We search 9 crystals of space group R3m for a minimum optical phonon frequency of 41.67 cm⁻¹, allowing 6.00 cm⁻¹. The candidates are calculated one after another with r2SCAN, using VASP 6.6.1. For all candidates, the mean atomic mass is known in advance:

| candidate | mean atomic mass (u) |
|---|---|
| MnCdS2 | 57.9 |
| GaAlN2 | 31.2 |
| In2AsP | 83.9 |
| AlInSbP | 73.6 |
| GaSiP | 42.9 |
| MgCdS2 | 50.2 |
| GeSnTeS | 87.8 |
| MgHgTe2 | 120.0 |
| GaBN2 | 27.1 |

Earlier results for crystals of space group R3m show that those with a higher mean atomic mass mostly have a lower minimum optical phonon frequency. This guides the choice.

First, GaSiP is calculated. The result is 74.18 cm⁻¹. To bring the value down, we pick a crystal whose mean atomic mass is higher: MnCdS2, at 57.9 u. The result is 64.97 cm⁻¹. The linear estimate from the last two results is a mean atomic mass of about 95.8 u. Of the crystals left, GeSnTeS, at 87.8 u, is nearest, and it gives 57.24 cm⁻¹. The result is above the target. We therefore turn to a crystal with a higher mean atomic mass, namely MgHgTe2 (120.0 u), and obtain 27.93 cm⁻¹. To summarize the outcome: the wanted crystal should have a mean atomic mass between 87.8 u and 120.0 u, judging by the results and by the rule used throughout. None of the untried candidates lies there, so the search stops without a match. For reference, the closest value is 27.93 cm⁻¹, found for MgHgTe2.